The aim was an entropy at 298 K of 34.9 J/(K·mol of atoms) for Nb (bcc), with a tolerance of 0.1 J/(K·mol of atoms), reached by varying the pressure. All runs were done in VASP 6.6.1 at the PBEsol level. Runs were available for 0, 1.5, 3 and 6 GPa, and only for these.

A first run was made at 0 GPa. It gave 35.5 J/(K·mol of atoms). With the first run at the end of the range and its value too high, only one direction was left to search. The run at 1.5 GPa followed and returned 35.2 J/(K·mol of atoms). A straight line through the last two runs reached the target at about 3.0 GPa. The nearest available setting was 3 GPa, which gave 34.9 J/(K·mol of atoms). With this the target of 34.9 J/(K·mol of atoms) was met within the tolerance, and the search stopped.